At which biaxial strain in the (001) plane does the volume per atom of ScGaInN3 (Imm2) reach 13.677 Å³, within 0.020 Å³? Calculations with PBEsol in Quantum ESPRESSO 7.5 answer this. The calculations can be done at -2.4, -1.2, 0, +1.2 and +2.4 % only.

First, a run at 0 %. It gives 13.592 Å³. The current result is too low. Because stretching a crystal usually gives it more volume, the search turned to +2.4 %, which gave 13.769 Å³. The last two runs suggest, on a straight line, about +1.2 %. So the next run is at +1.2 %, the nearest setting. It gives 13.687 Å³. The value falls within the tolerance. The search took three runs in all.